The minimum direct gap of crystals that contain tungsten and the search for a target value

The task was to find which of 12 crystals that contain tungsten had a minimum direct gap of 1.462 eV, within 0.020 eV. The minimum direct gap was calculated with r2SCAN+D3(BJ) in GPAW for one candidate at a time.

The following table gives the mean nearest-neighbour distance of the candidates, which had been calculated earlier.

| candidate | mean nearest-neighbour distance (Å) |
|---|---|
| WMoSe4 (Cm) | 2.5240 |
| WSeS (P-3m1) | 2.4480 |
| WSeS (R3m) | 2.4483 |
| WSeS (P3m1) | 2.4480 |
| W2TeSeS2 (P3m1) | 2.4838 |
| W2TeS3 (C2/m) | 2.4515 |
| WMoSe4 (P-6m2) | 2.5264 |
| WMoSe4 (Pmma) | 2.5244 |
| WAsBr (P6_3mc) | 2.5666 |
| WMo3Se2S6 (Cm) | 2.4203 |
| WSeS (P6_3mc) | 2.4479 |
| W2SeS3 (P3m1) | 2.4262 |

Earlier results showed a trend for crystals that contain tungsten: those with a larger mean nearest-neighbour distance mostly had a smaller minimum direct gap. This guided which candidate was tried.

The search began with WSeS (P3m1). Its minimum direct gap came out as 1.202 eV.

To bring the value up, a candidate with a smaller mean nearest-neighbour distance was needed. The choice was WMo3Se2S6, at 2.4203 Å, and its result was 1.570 eV.

A linear estimate based on the last two results gave a mean nearest-neighbour distance of about 2.4284 Å. The closest remaining candidate, W2SeS3 at 2.4262 Å, gave 1.467 eV.

Since this was close enough to 1.462 eV, this crystal was the one looked for and the search ended after three runs.